# Among point defects in crystals that contain arsenic, a crystal with the wanted change in volume per atom

Among 12 point defects in crystals that contain arsenic, the aim is to find a crystal with a change in volume per atom of −0.33 %, within 0.07 %. The calculations use PBEsol in the unnamed code and treat one candidate at a time.

The table below collects the distance to the site's neighbours of the candidates, as found in earlier calculations.

```
candidate,crystal structure,defect,mean distance to neighbours (Å)
Al2Ga2SbAs3,Amm2,"Zn-doped, cell of 48 atoms",2.4750
BaCu4As2,R-3m,"S-doped, cell of 28 atoms",2.6399
BeSnAs2,I-42d,25% In,2.6158
Ga2SbAs,R3m,"Ge-doped, cell of 28 atoms",2.4526
In7SbAs6,I-4m2,7.14% Sn,2.7481
AlGa2SbAs2,P3m1,"Sn-doped, cell of 24 atoms",2.7160
TiAs,NiAs type,"Fe-doped, −0.8% biaxial strain in the (0001) plane, cell of 36 atoms",2.4888
In4SbAs2P,P3m1,"Ge-doped, cell of 32 atoms",2.5964
CdSnAs2,I-42d,"Ag-doped, cell of 32 atoms",2.5492
In7Sb2As5,C2/m,"Sn-doped, cell of 28 atoms",3.0003
In7Sb3As4,C2,"Sn-doped, cell of 28 atoms",2.7783
AlInSbAs,P3m1,"Pb-doped, cell of 36 atoms",2.8213
```

For point defects in crystals that contain arsenic, earlier results indicate that the distance to the site's neighbours and the change in volume per atom tend to rise together: a larger distance to the site's neighbours mostly means a larger change in volume per atom. The choice of candidates follows this.

The search starts with Sn-doped AlGa2SbAs2, which gives a change in volume per atom of 2.81 %. The result lies above the target. The next candidate therefore has a smaller distance to the site's neighbours: Zn-doped Al2Ga2SbAs3, at 2.4750 Å, which gives −0.31 %. The crystal therefore meets the condition, and no further candidates need to be checked.